The question addressed here is what thickness of a film with (001) faces gives MgO (rock salt) a minimum direct gap of 3.486 eV, allowing a deviation of 0.010 eV. It is answered by calculations with LDA in Quantum ESPRESSO 7.5. Calculations are available only at 4.2, 6.2, 8.3 and 10.4 Å.

A first calculation at 8.3 Å gives a value of 3.731 eV. The value is too high. To establish which way to move, a further run is made at 6.2 Å, with the result 3.635 eV. The previous step approached the target without reaching it. A run further along, at 4.2 Å, gives 3.486 eV. This result is close enough to the target, within the stated tolerance, and the search ends at this point.